### The density of crystals of the Cu3Au type and selection of a candidate with the target value

Among 12 crystals of the Cu3Au type, the one with a density of 7.282 g/cm³, within 0.300 g/cm³, was sought. The density was calculated for one candidate at a time at the PBE level with VASP 6.6.1.

For each candidate, the mean atomic mass is already known and is given in the table below.

| candidate | mean atomic mass (u) |
|---|---|
| Sc3Fe | 47.68 |
| TiAs3 | 68.16 |
| Pt3Se | 166.05 |
| HfPb3 | 200.02 |
| Y3W | 112.64 |
| InO3 | 40.70 |
| In3As | 104.85 |
| Mg3C | 21.23 |
| CsAg3 | 114.13 |
| AgSb3 | 118.29 |
| NdP3 | 59.29 |
| Cd3Te | 116.21 |

Earlier results for crystals of the Cu3Au type show that those with a higher mean atomic mass mostly have a higher density. This trend was used to guide the choice of candidates. For InO3, the first candidate, the density was calculated as 6.425 g/cm³. As the value was too low, Sc3Fe was taken next because of its higher mean atomic mass of 47.68 u. A value of 4.079 g/cm³ was obtained. The result for Sc3Fe moved away from the target, contrary to the rule of thumb, which indicates that the mean atomic mass is not the only factor. The search was nevertheless continued. A crystal with a higher mean atomic mass was required, since the result was too low. For In3As, with 104.85 u, the calculation yielded 6.730 g/cm³. According to a linear estimate, the target corresponded to a mean atomic mass of about 116.75 u. The next candidate was Cd3Te (116.21 u), which gave 7.450 g/cm³. This crystal matches the target of 7.282 g/cm³ within the tolerance and was accordingly taken as the result of the search.